Finding the strain along [100] under uniaxial stress at which MnCu2Sn (Ama2) reaches a target maximum atomic spin moment

Calculations with PBEsol in VASP were used to determine the strain along [100] under uniaxial stress at which MnCu2Sn (Ama2) attains a maximum atomic spin moment of 2.640 μB, within 0.006 μB. Within this study, runs can be made at 0, +0.5, +1 and +1.5 % and at no other setting.

A first calculation at 0 % results in 2.618 μB.

+1 % was tried next, because the first run, made at the end of the range of settings, gave a value that was too low and left candidates on one side only. It gave 2.681 μB.

Linear estimation from the last two results places the target near +0.35 %, so we ran +0.5 %, which yields 2.644 μB.

This lies within the tolerance, and the search for 2.640 μB ended after three runs.